Using LDA in Quantum ESPRESSO, I searched 14 films that contain tungsten for a surface energy of 3.24 J/m², within 0.10 J/m², one calculation at a time.

Here is the mean nearest-neighbour distance of each candidate, as found in earlier calculations.

```json
[
  {"candidate": "WMo4(010)", "crystal structure": "Fmmm", "film": "8.8 Å", "mean nearest-neighbour distance (Å)": 2.6335},
  {"candidate": "WP(100)", "crystal structure": "Pnma", "film": "14.2 Å", "mean nearest-neighbour distance (Å)": 2.4348},
  {"candidate": "WO2(100)", "crystal structure": "rutile", "film": "4.9 Å", "mean nearest-neighbour distance (Å)": 1.9288},
  {"candidate": "TaW3(110)", "crystal structure": "Fm-3m", "film": "6.7 Å", "mean nearest-neighbour distance (Å)": 2.6819},
  {"candidate": "Sr2MgWO6(100)", "crystal structure": "I4/m", "film": "5.5 Å", "mean nearest-neighbour distance (Å)": 1.9356},
  {"candidate": "WMoC2S2(010)", "crystal structure": "Cm", "film": "3.7 Å", "mean nearest-neighbour distance (Å)": 1.8766},
  {"candidate": "TiWCN(11-20)", "crystal structure": "P3m1", "film": "5.7 Å", "mean nearest-neighbour distance (Å)": 2.0205},
  {"candidate": "TiTaWMo(010)", "crystal structure": "Cmm2", "film": "9.1 Å", "mean nearest-neighbour distance (Å)": 2.6653},
  {"candidate": "MnW3(0001)", "crystal structure": "R-3m", "film": "3.6 Å", "mean nearest-neighbour distance (Å)": 2.3350},
  {"candidate": "WPbO4(001)", "crystal structure": "I4_1/a", "film": "11.6 Å", "mean nearest-neighbour distance (Å)": 1.9063},
  {"candidate": "WMoN2(100)", "crystal structure": "Pnnm", "film": "4.9 Å", "mean nearest-neighbour distance (Å)": 2.0650},
  {"candidate": "ReW2(001)", "crystal structure": "Fmmm", "film": "19.8 Å", "mean nearest-neighbour distance (Å)": 2.6570},
  {"candidate": "AlCoW(0001)", "crystal structure": "P3_112", "film": "6.4 Å", "mean nearest-neighbour distance (Å)": 2.4280},
  {"candidate": "WAs(110)", "crystal structure": "I4_1md", "film": "5.9 Å", "mean nearest-neighbour distance (Å)": 2.5008}
]
```

For films that contain tungsten, earlier results show a clear tendency: a larger mean nearest-neighbour distance mostly comes with a higher surface energy. I let this guide the choice. I began with ReW2(001) and got 3.73 J/m². Since the value is too high, I chose WAs(110), with a mean nearest-neighbour distance of 2.5008 Å, which is smaller. The result is 1.61 J/m². Drawing a straight line through the last two results, I expect the target near a mean nearest-neighbour distance of 2.6209 Å. The closest candidate left is WMo4(010), at 2.6335 Å, which gives 3.29 J/m². So this is the crystal the search was meant to find.